Calculations with PBEsol in Quantum ESPRESSO 7.5 are used to find out at which biaxial strain in the (0001) plane the Poisson's ratio of SrAlSiH (P3m1) equals 0.1977, within 0.0020. Only the following settings are available for runs: -2.25, -1.5, -0.75 and 0 %.

Starting at 0 %, we find 0.1852. An initial calculation at the limit of the range gave a value below the target. Only settings in one direction are therefore left, and -0.75 % follows with 0.1941. The last step went the right way but not far enough, so we go further, to -2.25 %. This gives 0.2123. Between -2.25 % and -0.75 % the value must pass the target. Trying -1.5 %, we get 0.2031. Between -1.5 % and -0.75 %, which are adjacent settings, the result crosses the target of 0.1977. Neither of them is within the tolerance, however. Of the two, -0.75 % comes closest with 0.1941. Drawing a straight line between the two results, we would expect the target at about -1.05 %.